Finding the right biaxial strain in the (0001) plane for the density of AlIn3As3N (P3m1)

The aim was a density of 5.46 g/cm³ for AlIn3As3N (P3m1), within 0.01 g/cm³, by adjusting the biaxial strain in the (0001) plane. All runs were HSE06 calculations in the unnamed plane-wave code. I should mention that I'm limited to -1.2, 0, +1.2 and +2.4 %, and runs at any other setting aren't possible.

The first run, at 0 %, gave 5.38 g/cm³.

Because stretching a crystal usually lowers its density, a value that is too low tells you which side of the range to search. I therefore went to −1.2 % and got 5.46 g/cm³. That falls within the tolerance, so no further runs were needed.